This section determines the pressure that brings the lattice parameter c of Sr2TiPbO6 (P4/mmm) to 8.15 Å within 0.01 Å. The calculations use PBE in VASP. We can run the calculation only at 0, 1.5, 3 and 6 GPa.

We begin at 0 GPa and obtain 8.21 Å. So far the value is too high. Given that pressure usually shortens the lattice parameters, the search turns to 3 GPa, where the calculation yields 8.15 Å. That meets the target: at 3 GPa the value is 8.15 Å, after two runs.